A search is made among 11 crystals that contain gallium for a minimum direct gap of 3.6 eV, within 0.1 eV. One candidate at a time is calculated, with PBEsol+D3 in SIESTA. The geometries used here come from an earlier relaxation with PBE. Known in advance for all candidates is the mean atomic mass, given in the following table.

```
candidate          mean atomic mass (u)
MgGa2O4 (R3m)                     32.54
CsGaS2 (C2/c)                     66.69
Ga2InP3 (Cmc2_1)                  57.86
AlGa2AsP2 (P3m1)                  50.55
Ga4As3P (R3m)                     66.83
Al2GaPN2 (P2_1)                   30.45
AlGaO3 (R3c)                      28.94
MgGa4CdO8 (F-43m)                 38.83
AlGa3P4 (Amm2)                    45.01
Al5GaN6 (P31m)                    24.06
GaAlSb2 (R3m)                     85.06
```

Among crystals that contain gallium, a higher mean atomic mass has mostly gone with a smaller minimum direct gap in earlier results. The choice is guided by this.

For AlGa2AsP2, taken first, the minimum direct gap is 1.1 eV. Too low. Next comes Al5GaN6, whose mean atomic mass is lower (24.06 u). Result: 3.7 eV. With this, a crystal matching the target of 3.6 eV is identified. The search ends here.